# Which pressure gives Ni7PtSi8 (Cm) the lattice parameter a I wanted

To find the pressure that brings the lattice parameter a of Ni7PtSi8 (Cm) to 11.41 Å (within 0.01 Å), I ran a series of MACE-MPA-0 calculations in MACE 0.3.16. Keep in mind that I can only compute at 0, 2.5, 5 and 7.5 GPa.

First I tried 0 GPa. That gives 11.53 Å. So far the value is too high. We know that pressure usually shortens the lattice parameters, so the next setting I tried was 5 GPa. It gave 11.44 Å. Linearly, the last two runs point to about 6.7 GPa. I used 7.5 GPa, the nearest available setting, which comes out at 11.41 Å. That is within the tolerance, so I stopped there.

For reference, this is the full list of runs, in the order they were done.

```json
[
  {"pressure (GPa)": 0, "a (Å)": 11.53},
  {"pressure (GPa)": 5, "a (Å)": 11.44},
  {"pressure (GPa)": 7.5, "a (Å)": 11.41}
]
```